Using r2SCAN in GPAW, I searched for the biaxial strain in the (0001) plane at which the mean nearest-neighbour distance of Cd2SeS (P-6m2) equals 2.8059 Å, within a tolerance of 0.0030 Å. The calculations can only be carried out at -1.2, 0, +1.2 and +2.4 %, so the answer is limited to these settings.

At 0 %, the first calculation gave 2.7824 Å.

With the result too low, I relied on the fact that stretching a crystal usually moves its atoms apart. That points towards +2.4 %, which gave 2.8111 Å.

As the runs at 0 % and +2.4 % lie on either side of the target, the next run was at +1.2 %, between them, giving 2.7966 Å.

Neither +1.2 % nor +2.4 % gives a result within the tolerance, although these two settings are neighbours and their results lie on either side of 2.8059 Å. Of the two, +2.4 % comes closest with 2.8111 Å. Interpolating linearly between them would put 2.8059 Å at about +2.0 %.